I looked for the strain along [100] under uniaxial stress at which the minimum direct gap of SiGeSn2O8 (C2) reaches 2.620 eV, within 0.005 eV, by calculating it with PBEsol in VASP. Only -3, -1.5, 0, +1.5 and +3 % can be used as settings.

I started at 0 %, which gives 2.634 eV. The first result exceeds the target. To find out which way to go, I made a second run at -3 % and obtained 2.586 eV. A linear estimate from the last two points gives about -0.9 %, so I chose the nearest available setting, -1.5 %. This yields 2.611 eV. I could not find a setting within the tolerance. The target of 2.620 eV falls between the results for the adjacent settings -1.5 % and 0 %. The nearest result is that of -1.5 %, 2.611 eV. Linear interpolation between the two gives an estimate of about -0.9 % for the target.